Screening films that contain silicon by minimum direct gap

From 13 films that contain silicon, find one with a minimum direct gap of 1.393 eV, to within 0.100 eV. Candidates are calculated singly with PBEsol in Quantum ESPRESSO.

Known mean nearest-neighbour distances of the candidates, from earlier calculations, are listed below.

| candidate | crystal structure | film | mean nearest-neighbour distance (Å) |
|---|---|---|---|
| SnSiO4(010) | Cmmm | 16.1 Å | 1.843 |
| SiGeO4(010) | Pc | 10.2 Å | 1.650 |
| TiSiC2(11-20) | P6_3mc | 8.1 Å | 1.879 |
| CdAg2SiTe4(100) | I-42m | 9.4 Å | 2.602 |
| TiSiGeC(11-20) | P3m1 | 3.6 Å | 1.994 |
| SiO2(0001) | P3_121 | 7.3 Å | 1.587 |
| Si3Br(111) | – | 10 Å, H-capped, Br at the surface | 2.293 |
| MgSiO3(001) | C2/c | 9.8 Å | 1.686 |
| SiGeN2O(001) | P2_1 | 4.8 Å | 1.705 |
| MgSiN2(11-20) | R3m | 7.7 Å | 1.771 |
| ZnSiAsP(010) | Cc | 7.7 Å | 2.295 |
| ZnSiP2(11-20) | R3m | 3.8 Å | 2.196 |
| ZnSiN2(100) | Pna2_1 | 13.1 Å | 1.774 |

For films that contain silicon, earlier results suggest that a larger mean nearest-neighbour distance mostly comes with a smaller minimum direct gap. The candidates are picked with this in mind.

The first candidate is CdAg2SiTe4(100), with a minimum direct gap of 0.608 eV. To bring the value up, ZnSiAsP(010) is taken next, since its mean nearest-neighbour distance is smaller (2.295 Å). The result is 0.857 eV. The straight line through the last two points meets the target at a mean nearest-neighbour distance near 1.634 Å. The candidate closest to this is SiGeO4(010) (1.650 Å): 3.658 eV. A straight line through the last two results puts the target at a mean nearest-neighbour distance of about 2.172 Å. Of the crystals left, ZnSiP2(11-20) comes nearest (2.196 Å) and gives 1.544 eV. By a linear estimate from the last two results, the target lies at a mean nearest-neighbour distance near 2.235 Å. Closest among the rest is Si3Br(111), at 2.293 Å, which gives 1.336 eV. Here the crystal meets the target of 1.393 eV, and no further candidates need checking.